We search 15 crystals that contain boron for a band gap of 4.1 eV, allowing 0.1 eV. One candidate at a time is calculated with PBEsol+D3 in SIESTA. The mean nearest-neighbour distance of every candidate is already known from earlier calculations. The table lists these values.

```
candidate	structure	mean nearest-neighbour distance (Å)
Ga3BN4	P-43m	1.747
B4Sb3As	I-42m	2.163
BSbO4	P6_422	1.547
In6BAs7	R3m	2.517
GaAg2BTeSe3	P1	2.280
LaB2ClO4	P-1	1.663
GaBAs2	R3m	2.180
GaAg2BTe3Se	P1	2.339
GaBN2	P-4m2	1.705
AlB3P4	P-43m	2.055
MgB2Br8	P-3m1	2.081
La2B4BrClO8	P1	1.672
MgB2Cl8	P-3m1	1.919
Al3BP4	P-43m	2.164
Ga3BAs4	P-43m	2.256
```

For crystals that contain boron, earlier results link mean nearest-neighbour distance and band gap: where the mean nearest-neighbour distance is larger, the band gap is mostly smaller. This trend guides the choice.

First comes In6BAs7, whose band gap is 0.0 eV.

Too low, so we move to a smaller mean nearest-neighbour distance. For LaB2ClO4, with 1.663 Å, the result is 4.6 eV.

A straight line through the last two results puts the target at a mean nearest-neighbour distance of about 1.756 Å. Of the remaining candidates, Ga3BN4 comes nearest, at 1.747 Å, and gives 2.6 eV.

The linear estimate from the last two results places the target near a mean nearest-neighbour distance of 1.684 Å. The closest candidate left is La2B4BrClO8 (1.672 Å), which yields 4.1 eV.

The match is within the tolerance, so the search over crystals is complete.